# Matching a target change in volume per atom among point defects in crystals that contain niobium

Candidates from a set of 13 point defects in crystals that contain niobium are calculated one at a time with PBE+D3(BJ) in VASP, until one shows a change in volume per atom of -1.26 % within 0.20 %. For each candidate, the distance to the site's neighbours is known from earlier calculations and appears in the table below.

\begin{tabular}{lrrr}
\hline
candidate & crystal structure & defect & mean distance to neighbours (Å) \\
\hline
NbWTe2Se2 & P3m1 & P-doped, cell of 24 atoms & 2.425 \\
TiNbSn2S8 & P3m1 & In-doped, cell of 36 atoms & 2.580 \\
TaNbS4 & P-6m2 & N-doped, cell of 24 atoms & 2.030 \\
NbTeSe & P-3m1 & Sb-doped, cell of 24 atoms & 2.783 \\
NbMoSe2S2 & P-6m2 & Fe-doped, cell of 24 atoms & 2.431 \\
NbMo3Se8 & Pmm2 & Te-doped, cell of 24 atoms & 2.704 \\
NbInTe2Se2 & P2/m & S-doped, cell of 24 atoms & 2.574 \\
NbMoTe2Se2 & P-6m2 & 11.1\% V & 2.529 \\
NbSe2 & CdI2 type & 11.1\% Bi & 2.785 \\
NbWSe4 & P-6m2 & Bi-doped, cell of 24 atoms & 2.783 \\
NbMo3Se4S4 & P3m1 & As-doped, cell of 36 atoms & 2.554 \\
NbSn2S6 & P-3m1 & As-doped, cell of 36 atoms & 2.613 \\
Nb2CS2 & R-3m & 25\% Ta & 2.348 \\
\hline
\end{tabular}

We rely on earlier results for point defects in crystals that contain niobium, in which a larger distance to the site's neighbours mostly accompanies a larger change in volume per atom, to select among the candidates.

Starting with NbMoTe2Se2 with 11.1% V, we find a change in volume per atom of -0.35 %.

To bring the value down, we select Fe-doped NbMoSe2S2, whose distance to the site's neighbours of 2.431 Å is smaller, and obtain -1.20 %.

This crystal is the one sought, and the search ends.